# Matching a target formation energy within a set of crystals that contain gallium

Out of 10 crystals that contain gallium, which one has a formation energy of -0.3513 eV/atom, to within 0.0200 eV/atom? I calculated the candidates one by one with r2SCAN in VASP 6.6.1.

Earlier calculations give the mean nearest-neighbour distance for every candidate, listed below.

```
candidate   structure  mean nearest-neighbour distance (Å)
Al2GaIn5S8         C2                                 2.46
AlGaCu2Se4        I-4                                 2.41
Ga4B2Sb3N3         Cm                                 2.01
Ga2HgTe4          I-4                                 2.67
Al4GaSb4As         Cm                                 2.59
Al2GaAs3           Cm                                 2.46
GaSiO3          P-31m                                 1.80
GaSnTe2        P4/mmm                                 3.07
Ga3SbAsP         Imm2                                 2.46
Al2GaIn2N5      I-4m2                                 1.99
```

Earlier results show that, for crystals that contain gallium, those with a larger mean nearest-neighbour distance mostly have a higher formation energy. The choice of candidates follows this.

The first candidate is GaSnTe2, with a formation energy of -0.1915 eV/atom.

The value is above the target. A crystal with a smaller mean nearest-neighbour distance is needed, so I took Ga2HgTe4 (mean nearest-neighbour distance of 2.67 Å), and it gives -0.3707 eV/atom.

That is within tolerance, so this crystal is the answer to the search.